**Band gap of TeO2 (P4_12_12) as a function of biaxial strain in the (001) plane**

This section determines the biaxial strain in the (001) plane at which the band gap of TeO2 (P4_12_12) reaches 3.510 eV, within 0.008 eV, using LAK calculations in VASP 6.6.1. Calculations are available only at the settings 0, +1, +2 and +3 %.

The first run, at +2 %, gives 3.452 eV. To learn which way to move from a value below the target, a second calculation is carried out at +3 %. It gives 3.379 eV.

A straight line through the last two runs reaches the target at about +1.2 %. The nearest available setting is +1 %, which gives 3.508 eV. The target of 3.510 eV is thereby met within the tolerance, and the search ends after three runs.

In the order in which they were performed, the runs are as follows.

```json
[
  {"strain (%)": 2, "band gap (eV)": 3.452},
  {"strain (%)": 3, "band gap (eV)": 3.379},
  {"strain (%)": 1, "band gap (eV)": 3.508}
]
```